We ask at which strain along [100] under uniaxial stress the transverse strain of In3Sb2As (Imm2) reaches -0.42 % within 0.04 %, and answer this with PBE calculations in the unnamed plane-wave code. We compute this quantity only at -1.5, -0.75, +0.75 and +1.5 %.

The search begins at -0.75 %, which yields 0.20 %. With the current value too high, we turn to +1.5 %, because a crystal that is stretched in one direction usually shrinks across it. This run yields -0.44 %. With this value inside the tolerance around the target of -0.42 %, the search concludes. Between the runs, an interpolation gives exactly -0.42 % at roughly +1.430 %.